The aim is to find, among 14 films with (110) faces, one with an ionisation energy of 4.930 eV (tolerance 0.070 eV). Candidates are calculated one by one using PBEsol in GPAW. The calculations use structures previously relaxed with a different method, r2SCAN. The candidates and their band gaps, as obtained in earlier calculations, are as follows:

```
candidate      crystal structure    film  band gap (eV)
LiInO2(110)             I4_1/amd   9.2 Å            1.6
InSb(110)            zinc blende   9.4 Å            0.8
LiCl(110)              rock salt   8.9 Å            5.1
LiSi2N3(110)              Cmc2_1  13.8 Å            3.7
Ba2YNbO6(110)              Fm-3m  12.0 Å            2.6
ZrSeS(110)                  Imma  10.7 Å            0.6
Rb2SiF6(110)               Fm-3m  12.2 Å            6.7
SrMgSe2(110)              P4/mmm  14.8 Å            0.9
AlN(110)             zinc blende   4.7 Å            1.6
Na2Se(110)          antifluorite   9.7 Å            2.1
GaAs(110)            zinc blende  18.4 Å            0.9
BiAsSe(110)                 Pnma   7.0 Å            0.4
BeSiAs2(110)               I-42d  15.1 Å            0.4
CaC2(110)                 I4/mmm   8.1 Å            1.5
```

Earlier results for films with (110) faces show that those with a larger band gap mostly have a higher ionisation energy, and this guided the choice of candidates. A first calculation for BiAsSe(110) returns 4.513 eV. As the result falls short of the target, the next candidate has a larger band gap. CaC2(110) (1.5 eV) yields 4.956 eV. The result lies within the tolerance, which makes this the crystal being looked for.